Among 11 crystals of three elements, the one with an effective electron mass of 0.254 mₑ, within 0.020 mₑ, was sought. The effective electron mass was calculated for one candidate at a time with PBEsol in GPAW 26.7.0.

Earlier calculations have provided the minimum direct gap for each candidate. These values are given below.

```
candidate         structure  minimum direct gap (eV)
YBO3       cubic perovskite                      3.7
ScBO3                  R-3c                      4.3
AlInS3                  R3c                      1.7
CaZn3S4                P3m1                      1.9
TaAgS3                  R3c                      0.9
Ba3GeTe4              Pm-3m                      1.0
AlInAs2              Pmn2_1                      0.6
Cd2PbTe3               Imm2                      1.5
CsInCl4                R-3m                      2.2
LiAlS2                 P3m1                      1.4
MgSiO3                   Cm                      1.7
```

For crystals of three elements, earlier results indicate that the effective electron mass is mostly larger where the minimum direct gap is larger. This was taken into account when the candidates were chosen.

The calculation for ScBO3, taken first, gave 1.421 mₑ.

Too high a result led to the choice of a crystal with a smaller minimum direct gap, namely AlInAs2 (0.6 eV), which yielded 0.056 mₑ.

A straight line through the last two results places the target at a minimum direct gap of about 1.1 eV. Of the remaining candidates, Ba3GeTe4 comes nearest (1.0 eV), and it gave 0.149 mₑ.

According to a linear estimate, a minimum direct gap of about 1.5 eV is required. The nearest candidate left is Cd2PbTe3, at 1.5 eV, which gave 0.251 mₑ.

With this, the sought crystal was found after four runs in total.